We looked for the biaxial strain in the (001) plane at which the in-plane stress of MgZnCdO3 (Cmc2_1) comes to 2.1 GPa, give or take 0.3 GPa. All runs were done with r2SCAN in VASP. Keep in mind that results exist only at -3, -1.5, +1.5 and +3 %.

Starting at +1.5 %, we get 1.4 GPa. So far the result is too low. We know that more stretching needs more tensile stress, so the search moves to +3 %. That run gives 2.2 GPa. This is close enough to the target of 2.1 GPa, and the search ends after two runs. For exactly 2.1 GPa, interpolation between the runs suggests about +2.81 %.